Calculations with PBEsol, performed in Quantum ESPRESSO 7.5, are used to determine the pressure at which the maximum zone-centre phonon frequency without LO shift of K2SiF6 (Fm-3m) equals 753 cm⁻¹ to within 2 cm⁻¹. Calculations are available only at the following settings: 0, 3, 6, 9 and 12 GPa.

The initial setting is 0 GPa. This gives 723 cm⁻¹.

The first run used the extreme setting, and the value it gave is too low. Only settings on one side of the range remain, so 3 GPa is tried next. It gives 735 cm⁻¹.

The direction of the last step was correct, but its size was insufficient. At 6 GPa, further along, the result is 745 cm⁻¹.

According to a linear estimate based on the last two runs, the target should be met at about 8.4 GPa. At 9 GPa, the nearest setting that can be used, the result is 754 cm⁻¹.

With this result inside the tolerance, the search is complete after four runs.